## Tuning the volume per atom of TiGa3 (I4/mmm) by biaxial strain in the (001) plane

Target: a volume per atom of 15.210 Å³ for TiGa3 (I4/mmm), to within 0.020 Å³. Variable: biaxial strain in the (001) plane. Calculations: PBEsol, the unnamed code. Calculations are available only at -0.5, 0, +0.5 and +1 %.

The search begins at +0.5 % with a result of 15.327 Å³. The result is too high. The next setting, 0 %, was taken on the side indicated by the fact that stretching a crystal usually gives it more volume. It gave 15.213 Å³. The deviation from the target 15.210 Å³ is within the tolerance, so the search stops here.